**Which biaxial strain in the (11-20) plane brings AlW2N (P6_3/mmc) to the wanted mean nearest-neighbour distance**

The question was at which biaxial strain in the (11-20) plane the mean nearest-neighbour distance of AlW2N (P6_3/mmc) reaches 2.3079 Å, within 0.0020 Å. I answered it with PET-OMat-S calculations in UPET 0.3.1. For the setting itself, the options are limited to -3, -2, -1 and 0 %.

The run at 0 % came first, with 2.3375 Å. With the current value too high, and given that stretching a crystal usually moves its atoms apart, the sensible next step was -2 %. It produced 2.3083 Å. Since that falls inside the tolerance, no further runs were needed. In total it took two runs.